## ZnAl2O4 (spinel): setting the strain normal to the plane by varying the biaxial strain in the (001) plane

The aim is to find the biaxial strain in the (001) plane that brings the strain normal to the plane of ZnAl2O4 (spinel) to -3.3 %, with a tolerance of 0.3 %. Runs were done with PBE in VASP 6.6.1. Only a fixed set of settings can be used for the runs, namely -3, -1.5, +1.5 and +3 %.

A first calculation was made at +1.5 %, giving -1.6 %. The value so far is too high. Since a crystal that is stretched in a plane usually gets thinner across it, the next run uses +3 %, which gives -3.2 %. With this, the tolerance is satisfied and the search was stopped.